## Locating a target linear thermal expansion coefficient at 300 K within a set of crystals of two elements

Among 12 crystals of two elements, we searched for one with a linear thermal expansion coefficient at 300 K of 19.15 ×10⁻⁶/K, within 0.70 ×10⁻⁶/K, calculating one candidate at a time with UPET at the PET-OMAD-S level. Table entries below give the shear modulus of each candidate as known from earlier calculations.

\begin{tabular}{lr}
\hline
candidate & shear modulus (GPa) \\
\hline
MoSi2 (I4/mmm) & 158.76 \\
TiCu (Pnma) & 46.60 \\
RhBi (NiAs type) & 43.03 \\
SrHg (CsCl type) & 18.40 \\
ScRh3 (Cu3Au type) & 82.40 \\
SnS2 (Fd-3m) & 29.33 \\
TiSi (Pnma) & 96.71 \\
CaGe (Cmcm) & 34.94 \\
NiRu3 (P-6m2) & 142.87 \\
CuBr (wurtzite) & 9.80 \\
ZnO (rock salt) & 71.32 \\
Si3C5 (P-43m) & 230.15 \\
\hline
\end{tabular}

Earlier results for crystals of two elements show that those with a higher shear modulus mostly have a smaller linear thermal expansion coefficient at 300 K. This guides the choice among the candidates.

The search starts with Si3C5, which yields a linear thermal expansion coefficient at 300 K of 3.07 ×10⁻⁶/K. With the result below the target, we turned to ScRh3, whose shear modulus of 82.40 GPa is lower, and found 9.84 ×10⁻⁶/K. The value lies below the target, and the next candidate, CuBr, has a lower shear modulus of 9.80 GPa. It yields 19.35 ×10⁻⁶/K. This matches the target of 19.15 ×10⁻⁶/K within the tolerance, so this crystal is the one in question.